Among 14 films that contain ruthenium, the task is to find one with a density of states near the Fermi level of 1.330 states/eV per atom, within 0.040 states/eV per atom. The density of states near the Fermi level is calculated with PBE in the unnamed code, one candidate at a time.

The table below lists the mean nearest-neighbour distance of every candidate, taken from earlier calculations.

| candidate | crystal structure | film | mean nearest-neighbour distance (Å) |
|---|---|---|---|
| TaNbRu2(110) | P4/mmm | 4.3 Å | 2.617 |
| NiRuSiSn(100) | Pmn2_1 | 3.7 Å | 2.374 |
| ZrNiRuSi2(100) | I-4m2 | 5.8 Å | 2.405 |
| VRuN(100) | I-4m2 | 4.0 Å | 1.976 |
| Al3Ru5Ge2(110) | – | 11 Å, Ge at the surface | 2.594 |
| Co3Ag2Ru(11-20) | – | 8 Å, Ru at the surface | 2.509 |
| Zr3PtRuW2Si2(010) | – | 12 Å, Pt at the surface | 2.595 |
| AlRu(110) | CsCl type | 10.6 Å | 2.588 |
| Ru3W3Se2O10(100) | – | 10 Å, Se at the surface | 1.999 |
| Fe2NiRu(110) | P4/mmm | 6.3 Å | 2.473 |
| NiPtRu2(010) | C2/m | 8.1 Å | 2.540 |
| PtRu2(001) | Immm | 16.5 Å | 2.654 |
| LuRuB4(010) | Pbam | 5.7 Å | 1.923 |
| RuBiO3(11-20) | R3c | 11.6 Å | 2.074 |

The selection is guided by a trend seen in earlier results for films that contain ruthenium: a larger mean nearest-neighbour distance mostly comes with a higher density of states near the Fermi level.

We start with Co3Ag2Ru(11-20), which gives 1.227 states/eV per atom.

Since the value is too low, the next choice is AlRu(110), with a larger mean nearest-neighbour distance of 2.588 Å. The result is 0.988 states/eV per atom.

Against expectation, AlRu(110) lies further from the target. The mean nearest-neighbour distance alone does not decide the outcome, so the search goes on. Since the value is too low, the next choice is PtRu2(001), with a larger mean nearest-neighbour distance of 2.654 Å. The result is 1.345 states/eV per atom.

That value is close enough to 1.330 states/eV per atom, so this crystal is the one sought, found after three runs.